Using PBEsol in the unnamed code, we look for the biaxial strain in the (010) plane that brings the volume per atom of Ta7NbC2N2 (Pm) to 13.217 Å³, within 0.030 Å³. You may choose only among -3.6, -2.4, -1.2 and 0 %, since no other settings can be run.

A first calculation at 0 % yields 13.435 Å³.
We know that stretching a crystal usually gives it more volume. With the current value too high, this points to -2.4 % as the next setting, which gives 13.029 Å³.
From the last two runs, a linear estimate gives about -1.3 %. The run at -1.2 %, the nearest setting available, yields 13.230 Å³.
That is close enough to 13.217 Å³, and no further runs are needed.